Search over share of Ni replaced by Co for AlNi (CsCl type). Target lattice parameter a: 2.8624 Å within 0.0009 Å. Each run is an MEAM calculation in LAMMPS. Calculations can be done for 0, 25, 50, 75 and 100 % and for no other settings.

First setting 25 %. The value comes out as 2.8756 Å. Above target. With one point the trend is unknown, so 75 % is tried next. Result: 2.8628 Å. This is within the tolerance. The search ends here.